At which strain along [010] under uniaxial stress does the mean nearest-neighbour distance of HgSnTeSe (Pmm2) reach 2.8563 Å, within 0.0010 Å? We answer this with rSCAN calculations in VASP. Our calculations admit no settings other than 0, +1.5, +3 and +4.5 %.

At 0 %, the starting point, the calculation yields 2.8380 Å. The value so far is too low. Since stretching a crystal usually moves its atoms apart, the next run moves to +3 %, which gives 2.8559 Å. Here the result reaches the target of 2.8563 Å within the tolerance, and the search ends.